**The density of MgZn2CdO4 (R3m) as a function of biaxial strain in the (11-20) plane**

At which biaxial strain in the (11-20) plane does the density of MgZn2CdO4 (R3m) come to 5.078 g/cm³, within 0.009 g/cm³? We answer this with MACE-MPA-0 calculations in MACE. Calculations are available only at 0, +1, +2 and +3 %.

A first run at 0 % returns 5.134 g/cm³. It is known that stretching a crystal usually lowers its density. As the result was too high, the search moved to +2 % and obtained 5.020 g/cm³. Drawing a straight line through the last two results gives about +1.0 % for the target. At +1 %, the nearest setting available, the result is 5.078 g/cm³. This result lies within the tolerance, which ends the search after three runs.